Cu2AsCl (P3m1): setting the density by pressure

At which pressure does the density of Cu2AsCl (P3m1) reach 6.01 g/cm³, within 0.02 g/cm³? Calculations with r2SCAN in VASP answer this. Sampling is restricted to 0, 1.5, 3 and 4.5 GPa, with nothing in between.

The search begins at 0 GPa, with a result of 5.77 g/cm³. Next is 3 GPa, chosen because pressure raises the density and the value so far is too low. It gives 6.00 g/cm³. The target of 6.01 g/cm³ is met within the tolerance, and the search is complete after two runs.